Question: which of 11 crystals of space group P-3m1 has a formation energy of -0.8964 eV/atom, within 0.0800 eV/atom? Formation energy was calculated one candidate at a time with PBE in SIESTA 5.4.2.

For reference, here is the mean nearest-neighbour distance of every candidate, taken from earlier calculations:

\begin{tabular}{lr}
\hline
candidate & mean nearest-neighbour distance (Å) \\
\hline
HfW2N3 & 2.1914 \\
Al2SnPbO6 & 1.9655 \\
TaWC2 & 2.2349 \\
ZnPtSn2 & 2.6996 \\
TiMo3N4 & 2.1675 \\
In2AgSn & 3.1073 \\
Y2AsTe2S & 2.9189 \\
VMo3N4 & 2.1458 \\
TiAl & 2.7989 \\
K3LiCr2O8 & 1.9293 \\
ZrAl2PbO6 & 1.9600 \\
\hline
\end{tabular}

The choice is guided by earlier results for crystals of space group P-3m1, where a larger mean nearest-neighbour distance mostly came with a higher formation energy. First candidate: Al2SnPbO6, with a formation energy of -1.9830 eV/atom. Below target, so the next candidate has a larger mean nearest-neighbour distance: ZnPtSn2 at 2.6996 Å. It gives -0.2980 eV/atom. Above target, so the next candidate has a smaller mean nearest-neighbour distance: TaWC2 at 2.2349 Å. It gives -0.1203 eV/atom. TaWC2 breaks the expected trend, which shows that mean nearest-neighbour distance does not account for everything. Since the value is too high, a smaller mean nearest-neighbour distance is needed. TiMo3N4, with 2.1675 Å, gives -0.8995 eV/atom. That is close enough to -0.8964 eV/atom to be within the tolerance, so this crystal is the one sought.